The task is to find which of 12 films with (0001) faces that contain indium has a density of states near the Fermi level of 0.39 states/eV per atom, to within 0.01 states/eV per atom. We work through the candidates one by one. The calculations use PBE in GPAW. Below is the mean nearest-neighbour distance of each candidate. These numbers are from earlier calculations.

| candidate | crystal structure | film | mean nearest-neighbour distance (Å) |
|---|---|---|---|
| LiIn2(0001) | CdI2 type | 14.4 Å | 3.046 |
| Mg7In2Au3(0001) | – | 13 Å, In at the surface | 2.798 |
| InGe2(0001) | – | 8 Å, Ge at the surface | 3.065 |
| In3Bi2(0001) | – | 14 Å, Bi at the surface | 3.353 |
| In2Ag3(0001) | – | 12 Å, In at the surface | 2.917 |
| In(0001) | – | 8 Å, In at the surface | 3.302 |
| Al2In3(0001) | – | 14 Å, Al at the surface | 3.149 |
| Al2In(0001) | – | 8 Å, Al at the surface | 3.080 |
| MgIn2(0001) | – | 7 Å, In at the surface | 2.960 |
| In3Sn2(0001) | – | 14 Å, Sn at the surface | 3.327 |
| NbInC2(0001) | – | 9 Å, In at the surface | 2.156 |
| InAg2(0001) | – | 8 Å, Ag at the surface | 2.920 |

Among films with (0001) faces that contain indium, a larger mean nearest-neighbour distance mostly goes with a higher density of states near the Fermi level. This is known from earlier results. It guided my choice.

The search begins with In2Ag3(0001). Its density of states near the Fermi level is 0.33 states/eV per atom. The value is too low, so the next crystal needs a larger mean nearest-neighbour distance. We try InGe2(0001) (3.065 Å) and get 0.68 states/eV per atom. A straight line through the last two results puts the target at a mean nearest-neighbour distance of about 2.942 Å. Of the crystals left, MgIn2(0001) comes closest, at 2.960 Å. It gives 0.52 states/eV per atom. Fitting a straight line to the last two results, we expect the target at a mean nearest-neighbour distance of about 2.875 Å. The best match left is InAg2(0001), with 2.920 Å. This gives 0.39 states/eV per atom. This result is within the tolerance, so the search is over. This is the crystal we wanted.